**Matching a target change in volume per atom in Li2InSn (Heusler) by varying the pressure**

The task is set for Li2InSn (Heusler). At which pressure does its change in volume per atom come to −14.3 %, within 0.5 %? Calculations with PET-OMAD-S in UPET 0.3.1 are used to answer this. Only the settings 2, 4, 6 and 8 GPa are available for runs.

At 4 GPa, a first value of −8.4 % is obtained. This is too high. From one run, the direction is not known. So a second run is made at 2 GPa. It gives −4.7 %. The last two runs are joined by a straight line. It meets the target at about 7.2 GPa. At 8 GPa, the nearest setting, −14.1 % is found. The result is close enough to −14.3 %, and the search is complete.